## Finding the biaxial strain in the (0001) plane that gives GaInSeS (P3m1) a set volume per atom

Task: find the biaxial strain in the (0001) plane at which GaInSeS (P3m1) has a volume per atom of 26.4 Å³ ± 0.1 Å³, using PET-OMat-S+D3(BJ) in UPET. The available settings are 0, +1.5, +3 and +4.5 %, and no others.

Starting point: 0 %, giving 25.4 Å³. The value so far is too low. Since stretching a crystal usually gives it more volume, the next setting is +3 %, which gives 26.4 Å³. That meets the target 26.4 Å³ within the tolerance. Search complete after two runs.